# Searching among films with (11-20) faces that contain silicon for a given surface energy

Calculations with PET-MAD-S 1.6, carried out in UPET for one candidate after another, are used to find which of 11 films with (11-20) faces that contain silicon has a surface energy of 1.035 J/m² within 0.070 J/m². As a starting point, the mean nearest-neighbour distance of each candidate is taken from earlier calculations and shown in the table.

| candidate | crystal structure | film | mean nearest-neighbour distance (Å) |
|---|---|---|---|
| WSi3C4(11-20) | P3m1 | 4.7 Å | 1.8300 |
| Si3SnC4(11-20) | P3m1 | 8.0 Å | 1.8651 |
| SiGe2C(11-20) | P3m1 | 7.2 Å | 2.0487 |
| Ti4PdSi(11-20) | P-6m2 | 4.5 Å | 2.5346 |
| NbInSi2(11-20) | R3m | 6.9 Å | 2.5400 |
| TiSi3C4(11-20) | P3m1 | 4.7 Å | 1.8314 |
| ZnSiP2(11-20) | R3m | 3.8 Å | 2.1880 |
| CoSi2(11-20) | CdI2 type | 7.0 Å | 2.2482 |
| WSi2(11-20) | P6_222 | 3.1 Å | 2.4201 |
| NbSiC2(11-20) | R3m | 4.8 Å | 1.8793 |
| MoSiC2(11-20) | P3m1 | 9.4 Å | 1.8886 |

Within films with (11-20) faces that contain silicon, earlier results show the surface energy mostly falling as the mean nearest-neighbour distance rises, so that a larger mean nearest-neighbour distance points to a lower surface energy. This guides the selection.

1. The search starts with CoSi2(11-20). Its surface energy is 1.448 J/m².
2. Since the value exceeds the target, the search moves to WSi2(11-20), whose mean nearest-neighbour distance of 2.4201 Å is larger. Its result is 2.208 J/m².
3. The result for WSi2(11-20) moved away from the target, against the rule of thumb, so the mean nearest-neighbour distance is evidently not all that counts. The search therefore continues. Since the value exceeds the target, the search moves to NbInSi2(11-20), whose mean nearest-neighbour distance of 2.5400 Å is larger. Its result is 1.006 J/m².

The crystal sought is therefore this one, found within the tolerance of the target after three runs.